The biaxial strain in its plane needed for a chosen mean nearest-neighbour distance in SnO (single layer)

The question is at which biaxial strain in its plane the mean nearest-neighbour distance of SnO (single layer) reaches 2.2549 Å, within 0.0020 Å. We answer it with SevenNet-l3i5 calculations in SevenNet. Any run has to use one of -2, -1, 0, +1 and +2 %. Settings in between are not available.

Run one, at -2 %: 2.2456 Å.

The current value is too low, and stretching a crystal usually moves its atoms apart. So the next run uses -1 %. The result is 2.2559 Å. That is within the tolerance, so the search stops here.